We want the biaxial strain in the (001) plane at which Ba2SeS (P4/mmm) has a volume per atom of 35.0 Å³, to within 0.1 Å³. The runs below use PBEsol in Quantum ESPRESSO. For this question, the choice is limited to 0, +1.2, +2.4 and +3.6 %, since those are the only settings at which runs are possible.

Starting at 0 %, we obtain 33.6 Å³. The current value is too low, and stretching a crystal usually gives it more volume. This points to +2.4 % as the next setting. The run gives 35.0 Å³. That meets the target within the tolerance, which ends the search after two runs.